Tuning the volume per atom of MgO (P4_2/mnm) through the share of O replaced by S

The aim is to find the share of O replaced by S at which MgO (P4_2/mnm) has a volume per atom of 16.2 Å³, to within 0.2 Å³. Each run uses LDA in VASP 6.6.1. Calculations are available only at 0, 37.5, 50 and 100 %.

Run one is made at 37.5 % and gives 15.5 Å³. The value is below the target, but the direction of change is not yet known. At 0 %, a second run gives 12.0 Å³. The last two runs, joined by a straight line, meet the target near 45 %. Of the available settings, 50 % is closest. It gives 16.7 Å³. No available setting reaches the target of 16.2 Å³ within the tolerance. It lies between the results for the neighbouring settings 37.5 % and 50 %. The closer of these is 50 %, which gives 16.7 Å³. By linear interpolation, the target would be reached at about 45 %.